At which biaxial strain in the (0001) plane does the mean nearest-neighbour distance of GaIn6Sb7 (R3m) reach 2.7938 Å, give or take 0.0010 Å? Calculations with PET-OMAD-S in UPET 0.3.1 can answer that. The choice is limited to the settings that can actually be calculated, namely -1.6, -0.8, 0, +0.8 and +1.6 %.

The first run, at +1.6 %, gives 2.7957 Å.
With the current value too high, we can use a simple physical fact. Stretching a crystal usually moves its atoms apart. Following this, the search moves to +0.8 % and obtains 2.7933 Å.
That is within the tolerance, so the search ends here after two runs.